# Picking out one of the crystals that contain hafnium by its effective hole mass

We're looking among 12 crystals that contain hafnium for one with an effective hole mass of 1.58 mₑ, to within 0.05 mₑ. We work through them one by one, using PBEsol in SIESTA. The atomic positions and cells were relaxed with PBE first.

From earlier calculations we already know the band gap for every candidate. The table lists them.

\begin{tabular}{lrr}
\hline
candidate & structure & band gap (eV) \\
\hline
RbLaZrHfO6 & Amm2 & 3.1 \\
Zr3HfSe8 & I-42m & 0.5 \\
HfPt2SnS8 & C2/m & 0.5 \\
Hf3SnO8 & Pmm2 & 2.5 \\
Hf5GeN8 & I-4 & 1.7 \\
Ca4HfO6 & R-3c & 3.6 \\
ZrHfSiGeO8 & I-4 & 3.9 \\
Hf3SnO8 & I-42m & 3.5 \\
HfTiPb2O6 & P4mm & 1.7 \\
HfPb4O6 & R-3c & 1.5 \\
SrLiLaHf3O9 & P3m1 & 3.4 \\
HfZnO3 & R3c & 3.5 \\
\hline
\end{tabular}

Earlier results for crystals that contain hafnium show that those with a larger band gap mostly have a larger effective hole mass. We can use that to guide the choice.

Starting with HfPt2SnS8, the result is 0.89 mₑ. Since the result is below the target, we pick Hf3SnO8 (Pmm2) with its larger band gap of 2.5 eV. That gives 1.38 mₑ. From a straight line through the last two results, the target sits at about 3.3 eV in band gap. Nearest of the remaining candidates is SrLiLaHf3O9 (3.4 eV), which gives 1.56 mₑ. So this is the crystal we were looking for.